Crystals that contain molybdenum: looking for a given elastic constant C11

Out of 12 crystals that contain molybdenum, we want one whose elastic constant C11 comes to 349.8 GPa, with a tolerance of 10.0 GPa. The elastic constant C11 is computed with PBEsol in the unnamed code, one candidate after another.

Earlier calculations give the formation energy for each of the candidates, as listed below.

| candidate | formation energy (eV/atom) |
|---|---|
| WMoN2 (R3) | -0.5012 |
| Ti2MoCN2 (I4/mmm) | -1.2312 |
| MoN (P6_3/mmc) | -0.5960 |
| TiMoCN (P4mm) | -0.8074 |
| TiMoC (I4_1md) | -0.4516 |
| NiMoSi (half-Heusler) | -0.0088 |
| TaWMoAs3 (P3m1) | -0.2622 |
| TaWMoN3 (P3m1) | -0.6857 |
| Ta2Mo2CN (I-4m2) | -0.5119 |
| Ti2RuMo (Heusler) | -0.3910 |
| TaNbMo2 (P4/mmm) | -0.1603 |
| IrMo7 (Pm-3) | -0.0250 |

Within crystals that contain molybdenum, earlier results link the two properties. Crystals with a higher formation energy mostly have a lower elastic constant C11, and we pick the next candidate with this in mind.

We start with NiMoSi, which gives 256.5 GPa. Too low. We pick TaWMoAs3, whose formation energy is lower at -0.2622 eV/atom, and obtain 280.3 GPa. We are below the target. The next crystal, TiMoC, has a lower formation energy (-0.4516 eV/atom) and gives 458.3 GPa. The last two results give a linear estimate of about -0.3362 eV/atom for the formation energy. Of the crystals still left, Ti2RuMo is closest at -0.3910 eV/atom. Its result is 348.0 GPa. This is the crystal we were looking for, so the search stops here.